Search for the thickness of a hydrogen-capped film with (11-20) faces at which Si3Sn (P3m1) reaches a target electron affinity

Which thickness of a hydrogen-capped film with (11-20) faces gives Si3Sn (P3m1) an electron affinity of 3.148 eV, within 0.030 eV? This is determined with PBE in SIESTA 5.4.2. Before these calculations, each structure was relaxed with r2SCAN. No settings other than 4, 6, 8 and 10 Å are available for runs.

First run at 10 Å: 3.344 eV. Because the first run, at the end of the range, already came out too high, the search moves to the remaining side and continues with 6 Å: 3.005 eV.

Between 6 Å and 10 Å the target is crossed. The run at 8 Å gives 3.164 eV. This meets the target within the tolerance. The search ends after three runs.